I looked for the pressure at which the lattice parameter c of TaSbO5 (I4mm) reaches 9.18 Å, within 0.03 Å, by calculating it with PBEsol in GPAW. Only 0, 2.5, 5 and 7.5 GPa can be used as settings.

At 0 GPa, the first calculation yields 9.24 Å.
I found the value to be too high. As pressure usually shortens the lattice parameters, the next setting to try was 2.5 GPa, and it gave 9.09 Å.
The neighbouring settings 0 GPa and 2.5 GPa give results on either side of the target of 9.18 Å, and no setting between them is available. Neither result lies within the tolerance. The closest is 0 GPa, with 9.24 Å, and a straight line through both results meets the target near 1.0 GPa.